Target: a density of states near the Fermi level of 0.145 states/eV per atom for GeSn5C4 (R3m), with a tolerance of 0.004 states/eV per atom. We vary the biaxial strain in the (0001) plane and calculate each case with LDA in CP2K 2026.2. We used structures already relaxed with rev-vdW-DF2 and did not relax them again. The available runs are at -1.5, -0.75, 0, +0.75 and +1.5 % only.

At 0 % the result is 0.187 states/eV per atom. That is too high. One run does not tell us which way to go, so we try +0.75 % next and get 0.160 states/eV per atom. Drawing a line through the last two points puts the target near +1.17 %. We take +1.5 %, the closest option, and get 0.145 states/eV per atom. That is inside the tolerance. No further runs are needed.